We looked among 10 crystals of three elements for one whose electronic permittivity came to 5.1, within 0.2, calculating one candidate after another with PBE in the unnamed code.

Earlier calculations had already given the minimum direct gap of each candidate, as listed below.

| candidate | minimum direct gap (eV) |
|---|---|
| SnPN3 (Amm2) | 1.4 |
| Li2TiF6 (P4_2/mnm) | 4.5 |
| HfGe5N8 (Pm) | 1.5 |
| Cs2RbBr3 (I4/mmm) | 4.2 |
| CaClF (P6_3/mmc) | 5.5 |
| Sc4GaN5 (R-3m) | 1.4 |
| Na4LiBr5 (I4/mmm) | 4.1 |
| Cs2PtCl6 (Fm-3m) | 2.0 |
| LiAgF2 (Pmn2_1) | 1.7 |
| Ag3SbS3 (R3c) | 1.5 |

This rule held for crystals of three elements in earlier results: those with a larger minimum direct gap mostly had a lower electronic permittivity. It shaped the order of the search.

Cs2PtCl6 was calculated first. Its electronic permittivity came to 2.9.

With the result too low, the next pick was SnPN3, whose minimum direct gap was smaller at 1.4 eV. It gave 5.1.

That was close enough to 5.1, so this crystal was the one the search had been looking for. It took two runs.